A crystal with a maximum gap near the Fermi level of 1.022 eV within 0.100 eV is sought among 14 indium-doped crystals. The calculations, performed one candidate at a time, employ PBEsol in the unnamed code.

For each candidate, the distance to the site's neighbours has been determined in earlier calculations. These values are collected below.

| candidate | crystal structure | defect | mean distance to neighbours (Å) |
|---|---|---|---|
| MgHfTiO5 | Amm2 | In-doped, cell of 48 atoms | 2.133 |
| Pb5Te3Se2 | R-3m | In-doped, cell of 30 atoms | 2.998 |
| Mg5ZnO6 | Amm2 | In-doped, cell of 48 atoms | 2.148 |
| Zn3CdSe4 | P-43m | In-doped, cell of 32 atoms | 2.633 |
| CaHgSO | P6_3mc | In-doped, +1.6% biaxial strain in the (0001) plane, cell of 32 atoms | 2.215 |
| SiGeO4 | C222_1 | In-doped, cell of 24 atoms | 2.027 |
| YNbGe2O8 | I-4 | In-doped, cell of 24 atoms | 2.131 |
| ZrGeO4 | P4/nbm | In-doped, cell of 24 atoms | 2.045 |
| TiNiO3 | R-3 | In-doped, cell of 40 atoms | 2.142 |
| BeCdGe2As4 | I-4 | In-doped, cell of 40 atoms | 2.605 |
| CaV2O5 | Pmmn | In-doped, cell of 32 atoms | 1.961 |
| Ti4Bi2O11 | C2/m | In-doped, cell of 34 atoms | 2.142 |
| Si2N2O | Cmc2_1 | In-doped, cell of 40 atoms | 2.043 |
| Zn2Si2As3P | C2 | In-doped, cell of 48 atoms | 2.555 |

Within indium-doped crystals, a larger distance to the site's neighbours has mostly been found together with a smaller maximum gap near the Fermi level in previous results, and this observation informs which candidate is examined next.

1. For the first candidate, In-doped Pb5Te3Se2, the calculation yields 0.240 eV.
2. The value lies below the target. The next candidate, In-doped Zn3CdSe4, has a smaller distance to the site's neighbours of 2.633 Å and gives 0.845 eV.
3. A linear estimate from the two most recent results suggests a distance to the site's neighbours of approximately 2.526 Å. The nearest remaining candidate is In-doped Zn2Si2As3P, with 2.555 Å, which yields 1.038 eV.

With this result, the desired crystal has been found after three runs in total.